Our target is a Debye temperature of 183.4 K, within 10.0 K, among 14 crystals that contain lanthanum. Candidates are calculated one at a time with PET-OMat-S in UPET. The mean nearest-neighbour distance of each candidate is known from earlier calculations and is listed below.

\begin{tabular}{lr}
\hline
candidate & mean nearest-neighbour distance (Å) \\
\hline
LaSi6 (Cmcm) & 2.50 \\
La2O3 (P-4m2) & 2.42 \\
La3Al2FeO9 (P4/mmm) & 2.06 \\
LaAlInAu3 (P2/m) & 2.84 \\
LaAl3Ni (I4mm) & 2.56 \\
La2MnCoO6 (Fm-3m) & 2.08 \\
La2Zn2CoNi7 (P-6m2) & 2.53 \\
La3Sn (Cu3Au type) & 3.57 \\
LaScAl2O6 (P-3m1) & 1.95 \\
La2ScTiO6 (Pm) & 2.06 \\
LaPrAl2Si2 (Imm2) & 2.72 \\
LaNbCoAu (Amm2) & 2.66 \\
NaLaSbI (P4/mmm) & 3.26 \\
La3InC (Pm-3m) & 2.84 \\
\hline
\end{tabular}

We are guided by earlier results for crystals that contain lanthanum, in which a larger mean nearest-neighbour distance mostly came with a lower Debye temperature.

1. We begin with La2MnCoO6, whose Debye temperature comes out at 435.9 K.
2. The value lies above the target, so we move to La3InC, whose larger mean nearest-neighbour distance of 2.84 Å should help. It gives 254.8 K.
3. The last two results, joined by a straight line, suggest a mean nearest-neighbour distance of about 3.14 Å. Among the remaining crystals, NaLaSbI with 3.26 Å is closest. Its result is 193.3 K.

This meets the target of 183.4 K within the tolerance, so the search ends with this crystal.